## Adjusting biaxial strain in the (001) plane to reach a target density in Cd2HgS3 (I-4m2)

Target for this search: a density of 5.716 g/cm³ for Cd2HgS3 (I-4m2), within 0.005 g/cm³, set by choosing the biaxial strain in the (001) plane. The runs are done with PBEsol in SIESTA 5.4.2. We can run the calculations at -2, -1, 0, +1 and +2 %, and at no other settings.

At 0 %, the first result is 5.738 g/cm³. At present the value is too high. Physics tells us that stretching a crystal usually lowers its density, so +2 % comes next. Its result is 5.697 g/cm³.

From the last two runs, a straight line puts the target at about +1.1 %. Closest to that is +1 %, with a result of 5.715 g/cm³. The search is complete after three runs, since the value meets the tolerance.